Which of 9 crystals of space group I4mm has a maximum zone-centre phonon frequency without LO shift of 323 cm⁻¹, to within 20 cm⁻¹? The maximum zone-centre phonon frequency without LO shift is calculated with PET-MAD-S 1.6 in UPET, one candidate at a time. Each candidate's mean atomic mass is available in advance, and the values are set out below.

| candidate | mean atomic mass (u) |
|---|---|
| Sn4PbTe4Se | 127.1 |
| LaAl3Ag | 65.5 |
| YScInN3 | 48.5 |
| LaSc4Al2N7 | 33.6 |
| Sn4PbTe3S2 | 112.9 |
| YSc2Ga2N5 | 38.8 |
| ZrMoS5 | 49.6 |
| LaYCuS4 | 59.9 |
| TiWO5 | 44.5 |

Previous results for crystals of space group I4mm suggest that a higher mean atomic mass generally accompanies a lower maximum zone-centre phonon frequency without LO shift. The choice of candidate is guided by this.

Starting with Sn4PbTe3S2, the calculation gives 234 cm⁻¹. Too low, so a lower mean atomic mass is wanted. We take LaAl3Ag (65.5 u), which yields 319 cm⁻¹. This is the crystal that meets the target of 323 cm⁻¹, and we stop after two runs.